# Dependence of the lattice parameter a of SiC (zinc blende) on pressure

The question addressed is at which pressure the lattice parameter a of SiC (zinc blende) comes to 4.2906 Å, within 0.0040 Å. It is answered with SCAN calculations in VASP. Calculations can be carried out at 0, 5, 10 and 15 GPa and at no other settings.

At 5 GPa, a value of 4.3210 Å is obtained in the first run.

Because pressure usually shortens the lattice parameters, and the value so far is too high, the search was moved to 15 GPa. A value of 4.2662 Å was found.

A straight line through the last two runs reaches the target at about 10.5 GPa. The nearest available setting, 10 GPa, gives 4.2926 Å.

The tolerance is met, and the search is concluded after three runs.